There are 12 crystals that contain cadmium. We need one with a formation energy of -1.7215 eV/atom within 0.0700 eV/atom. Each candidate is run separately with PBEsol in VASP 6.6.1.

From earlier calculations, the volume per atom of every candidate is known. It is listed below.

| candidate | volume per atom (Å³) |
|---|---|
| CdHg2S3 (Cm) | 25.286 |
| Cd2Sn3O8 (C2/m) | 13.703 |
| MgZn4CdTe6 (Cm) | 29.840 |
| MgCdPb2As4 (I-4) | 29.283 |
| NaCdCO3F (P-6m2) | 13.156 |
| CdPb3Te2Se2 (P2_1/m) | 29.249 |
| Cd4TeSe3 (P3m1) | 29.685 |
| ZrCdO3 (R32) | 13.222 |
| Cd4SnS6 (Cc) | 24.276 |
| MgCdO2 (R3m) | 13.980 |
| Zn2Cd2TeSe2S (R3m) | 25.829 |
| Cd3Au9Sn2Pb (R3) | 20.942 |

Guide for the choice: among crystals that contain cadmium, a larger volume per atom has mostly come with a higher formation energy in earlier results.

The first run is on Cd2Sn3O8. It gives -1.5490 eV/atom. Too high. We choose NaCdCO3F, with a smaller volume per atom of 13.156 Å³. It gives -1.7145 eV/atom. This is the crystal in question, and the search is done.